**Biaxial strain in the (0001) plane required for a target band gap in AlInAsP (P3m1)**

This record addresses the following question: at which biaxial strain in the (0001) plane does the band gap of AlInAsP (P3m1) reach 0.79 eV, within 0.01 eV? The answer is determined by calculations with revPBE+D3(BJ) in CP2K 2026.2. The search is restricted to the computed settings, namely -2.4, -1.6, -0.8 and 0 %.

The first run, at 0 %, gives 0.86 eV. The search began at the end of the range of settings. That result exceeded the target, which leaves settings in only one direction. Accordingly, -1.6 % followed, with a result of 0.79 eV. This value lies within the tolerance of the target, and the search stops after two runs.